Calculations with PBE in GPAW are used to find the pressure at which MgCo6Si3Ge3 (P-6m2) has a lattice parameter c of 7.5339 Å, to within 0.0030 Å. No settings other than 0, 1.5, 3 and 6 GPa were considered in the runs.

The first calculation, at 0 GPa, results in 7.5496 Å. So far the value is too high. 1.5 GPa is tried next, since pressure usually shortens the lattice parameters. It gives 7.5336 Å. With this, the tolerance is satisfied. In total, two runs were made. For exactly 7.5339 Å, interpolation between the runs suggests a setting of about 1.47 GPa.